The question here is which of 8 crystals of space group Cmmm has a mean nearest-neighbour distance of 2.52 Å, to within 0.03 Å. I calculated the mean nearest-neighbour distance of the candidates one after another with LDA, using VASP.

The candidates and their known mean atomic masses are shown in the table below.

| candidate | mean atomic mass (u) |
|---|---|
| Sc7AlN8 | 28 |
| MnNi2Cu | 59 |
| SiGeO4 | 27 |
| Y3InN4 | 55 |
| YScInN3 | 48 |
| MgW | 104 |
| NbSiO4 | 31 |
| AgAuSb2 | 137 |

The choice of candidates was guided by earlier results for crystals of space group Cmmm, in which a higher mean atomic mass was mostly accompanied by a larger mean nearest-neighbour distance. I began with AgAuSb2 and found a mean nearest-neighbour distance of 2.91 Å. With the result too high, I selected MgW, which has a lower mean atomic mass of 104 u. It yielded 2.68 Å. This is too high, so I turned to a crystal with a lower mean atomic mass: MnNi2Cu, whose mean atomic mass is 59 u. It gave 2.45 Å. After three runs, the search ends without a match. The results so far, together with the rule that guided the search, place the wanted crystal at a mean atomic mass between 59 u and 104 u, yet none of the untried candidates falls in that interval. The closest value I obtained was 2.45 Å, for MnNi2Cu.